## Search over biaxial strain in the (0001) plane for a target minimum direct gap in CdGeO3 (R-3c)

The aim here is to find the biaxial strain in the (0001) plane at which CdGeO3 (R-3c) has a minimum direct gap of 0.94 eV, within 0.03 eV. The minimum direct gap was calculated with PBEsol in VASP 6.6.1. The setting can take only the values -2, -1, 0, +1 and +2 %, and no other values were available for the calculations.

The first run, at +2 %, gives 0.81 eV.

Because the first run was made at an extreme setting and its value came out too low, the search can move in one direction only. With 0 %, the result is 1.08 eV.

A straight line through the last two runs reaches the target at about +1.0 %. The nearest available setting is +1 %, which gives 0.95 eV.

This is within the tolerance, so the search is complete.